## Finding the isotropic strain that gives Cu3Au (Cu3Au type) a chosen volume per atom

For Cu3Au (Cu3Au type), the isotropic strain is varied until the volume per atom reaches 13.42 Å³ within 0.04 Å³, with each run calculated by r2SCAN in the unnamed code. At settings other than -2.72, 0, +0.71, +0.98 and +2.41 %, no runs could be done.

The search begins at 0 %, and the result there is 13.02 Å³. Up to this point the value was too low. It is known that a stretched lattice has more volume per atom, so the search moved to +0.71 % and obtained 13.30 Å³. A linear estimate based on the last two runs points to about +1.01 %. We therefore run at +0.98 %, the closest available setting, and obtain 13.41 Å³. The result lies close enough to 13.42 Å³ to count as a match, and the search stopped here.